The aim is to identify, among 13 crystals of space group Fm-3m, a crystal with a density of 7.461 g/cm³ within 0.500 g/cm³, calculating the density of one candidate after another with PBE in VASP 6.6.1. Already known for all of them, the mean atomic mass is shown in the following table.

| candidate | mean atomic mass (u) |
|---|---|
| TaSi3 | 66.3 |
| Sn3C | 92.0 |
| Zn2CdH6 | 27.7 |
| NaYHf2F6 | 58.3 |
| Ti3H | 36.2 |
| BeS3 | 26.3 |
| Sc3Cu | 49.6 |
| CuW3 | 153.8 |
| Ta3Cu | 151.6 |
| Ba2MgAlC6N6 | 30.1 |
| Sn3Se | 108.8 |
| B7C | 11.0 |
| Co3As | 62.9 |

Among crystals of space group Fm-3m, a higher mean atomic mass has generally gone together with a higher density in earlier results, which helps to decide which candidate to try. Starting with Ba2MgAlC6N6, the calculation gives 2.688 g/cm³. Since the result lies below the target, the next candidate should have a higher mean atomic mass. The crystal Sn3C, with 92.0 u, gives 6.931 g/cm³. A straight line through the last two results puts the target at a mean atomic mass of about 99.7 u. Of the candidates left, Sn3Se comes nearest, at 108.8 u, and gives 6.966 g/cm³. The result lies within the allowed deviation from the target, and this crystal ends the search.